The aim is to find, among 10 crystals of space group Fm-3m that contain fluorine, a crystal whose minimum direct gap is 2.102 eV within 0.200 eV. Each candidate is calculated in turn with PBEsol in GPAW. The table below gives the formation energy of each candidate. All values come from earlier calculations.

\begin{tabular}{lr}
\hline
candidate & formation energy (eV/atom) \\
\hline
Rb2KAlF6 & -3.17 \\
TiSnF6 & -2.96 \\
KNa2BiF6 & -2.37 \\
Cs2NaScF6 & -3.33 \\
K2SnF6 & -2.72 \\
Cs2NaGaF6 & -2.82 \\
Rb2ScInF6 & -3.01 \\
Na3InF6 & -2.56 \\
Na2PdF6 & -1.94 \\
KNa2IrF6 & -2.04 \\
\hline
\end{tabular}

For crystals of space group Fm-3m that contain fluorine, earlier results link the formation energy to the minimum direct gap. Those with a higher formation energy mostly have a smaller minimum direct gap. The search makes use of this trend.

The search starts with TiSnF6, which gives 2.500 eV. The value lies above the target. The next choice is K2SnF6, with a higher formation energy of -2.72 eV/atom. It gives 5.582 eV. The result for K2SnF6 moved away from the target, against the rule of thumb. The formation energy is therefore not all that counts. Since the value is too high, Na2PdF6 is taken next for its higher formation energy of -1.94 eV/atom. The result is 2.028 eV. The result agrees with the target of 2.102 eV within the tolerance. This crystal is the one looked for.